## Search over pressure for a chosen minimum direct gap of Mo2TeSe2S (P3m1)

Runs with PBE0 in PySCF are used to find the pressure at which Mo2TeSe2S (P3m1) reaches a minimum direct gap of 2.19 eV. A deviation of up to 0.02 eV is accepted. These calculations start from structures relaxed with PBE+D3(BJ). Calculations are available only at 0, 2, 4, 6 and 8 GPa.

The search starts at 0 GPa. The result is 1.93 eV. The first run used an extreme setting. Its value was too low. Only settings on one side remain. The next run uses 2 GPa. It gives 2.03 eV. By a straight line through the last two results, the target lies at about 5.2 GPa. Of the available settings, 6 GPa is nearest. It yields 2.20 eV. The result matches the target of 2.19 eV within the tolerance. No further run is needed.